For AlGaIn4N6 (Cm), we search for the strain along [100] under uniaxial stress that gives a mean nearest-neighbour distance of 1.989 Å within 0.001 Å. The calculations use PET-MAD-S 1.6 in UPET. Only the settings -3.6, -2.4, -1.2 and 0 % are open to calculation.

The first run, at 0 %, gives 1.997 Å.
The value so far is too high. Since stretching a crystal usually moves its atoms apart, the next run moves to −2.4 %, which gives 1.989 Å.
The value falls within the tolerance, and the search concludes here.